Screening of crystals of space group Pmc2_1 for a specified maximum zone-centre phonon frequency without LO shift

Using PET-OMat-S in UPET, we calculated the maximum zone-centre phonon frequency without LO shift for one candidate at a time in order to find which of 9 crystals of space group Pmc2_1 reaches 373 cm⁻¹ within 4 cm⁻¹. The table below gives the mean nearest-neighbour distance of every candidate as known from previous calculations.

| candidate | mean nearest-neighbour distance (Å) |
|---|---|
| HfWO5 | 1.87 |
| VPdSi2 | 2.46 |
| CoIrSi2 | 2.32 |
| NbAl3Pt2 | 2.58 |
| Hf2SiGe | 2.63 |
| TiIrSi2 | 2.41 |
| TiAl2Rh | 2.65 |
| Ni2SiGe | 2.32 |
| TiPdSi2 | 2.47 |

Earlier data for crystals of space group Pmc2_1 suggest that the mean nearest-neighbour distance and the maximum zone-centre phonon frequency without LO shift vary in opposite directions: where the mean nearest-neighbour distance is larger, the maximum zone-centre phonon frequency without LO shift is mostly lower. The choice of candidates followed this pattern.

The search started with VPdSi2, yielding 407 cm⁻¹. To lower the value, a candidate with a larger mean nearest-neighbour distance was selected. TiPdSi2, with 2.47 Å, gave 420 cm⁻¹. Contrary to the rule of thumb, the value for TiPdSi2 lies further from the target, so the mean nearest-neighbour distance is not all that matters. The search was continued. Since the value was too high, Hf2SiGe was calculated next, its mean nearest-neighbour distance of 2.63 Å being larger. The result was 337 cm⁻¹. Joining the last two results by a straight line gives a mean nearest-neighbour distance of approximately 2.56 Å for the target. The candidate nearest to this, NbAl3Pt2 (2.58 Å), returned 373 cm⁻¹. This crystal thus satisfies the target of 373 cm⁻¹ and concludes the search.